**Search over strain along [1-100] under uniaxial stress for a chosen mean nearest-neighbour distance of Y2ScGaN4 (R-3m)**

The aim was to find the strain along [1-100] under uniaxial stress at which the mean nearest-neighbour distance of Y2ScGaN4 (R-3m) reached 2.2269 Å, within 0.0060 Å. Calculations with PBEsol in VASP 6.6.1 were used. Runs were possible only at -4.5, -3, -1.5 and 0 %.

Run 1 was made at 0 % and gave 2.2769 Å.

It is known that stretching a crystal usually moves its atoms apart. Because the current value was too high, -1.5 % was chosen next. It gave 2.2294 Å. The result fell inside the tolerance, so no further runs were made. The search took two runs.